**Finding the biaxial strain in the (0001) plane that gives CsBa2AsBr2 (P-6m2) a chosen volume per atom**

The biaxial strain in the (0001) plane is varied until the volume per atom of CsBa2AsBr2 (P-6m2) comes to 39.204 Å³, within 0.080 Å³. The runs use PBEsol in GPAW. A run can be set up at -1.5, -0.75, 0, +0.75 and +1.5 %, but not at any other setting.

A first run at -1.5 % gives 38.993 Å³.

So far the result is too low. It is known that stretching a crystal usually gives it more volume. This points to 0 % as the next setting, which gives 39.817 Å³.

The target is enclosed by the runs at -1.5 % and 0 %. The next run, at -0.75 %, lies between them and gives 39.403 Å³.

The search ends without a match. Between -1.5 % and -0.75 %, two adjacent settings, the result passes 39.204 Å³, yet neither lands within the tolerance. -0.75 % comes closest, giving 39.403 Å³. Interpolating linearly between them gives a setting of about -1.11 %.